### Matching a required longitudinal speed of sound within crystals that contain aluminium

The search covers 10 crystals that contain aluminium, and ends when a candidate with a longitudinal speed of sound of 3.6 km/s, within 0.2 km/s, is found. Each vdW-DF-C09 calculation is done in SIESTA. Each candidate's mean nearest-neighbour distance is already known from earlier work and is given in the table below.

| candidate | structure | mean nearest-neighbour distance (Å) |
|---|---|---|
| GaAlSb2 | R3m | 2.672 |
| AlP | wurtzite | 2.382 |
| InAlN2 | P-4m2 | 1.986 |
| Al2Ru | I4/mmm | 2.599 |
| ScAlIn2O6 | R3 | 1.999 |
| Ba3Al2In2 | Immm | 3.093 |
| ScAlBi2O6 | R3 | 2.048 |
| Al2PN | R3m | 2.043 |
| Ba3Al2Pb2 | Immm | 3.092 |
| GaAlAs2 | R3m | 2.471 |

Among crystals that contain aluminium, a larger mean nearest-neighbour distance has mostly gone with a lower longitudinal speed of sound in earlier results. The search uses this to pick the next candidate.

First, GaAlAs2 is calculated: 5.3 km/s. This is too high, so a crystal with a larger mean nearest-neighbour distance is tried next: GaAlSb2, whose mean nearest-neighbour distance is 2.672 Å. It gives 4.4 km/s. Too high, so Ba3Al2Pb2 is chosen next for its larger mean nearest-neighbour distance of 3.092 Å. Its result is 3.2 km/s. Search closed after three runs. On the evidence gathered, the wanted mean nearest-neighbour distance should lie between 2.672 Å and 3.092 Å. None of the candidates not yet calculated falls in that window. Of those calculated, Ba3Al2Pb2 came nearest, at 3.2 km/s.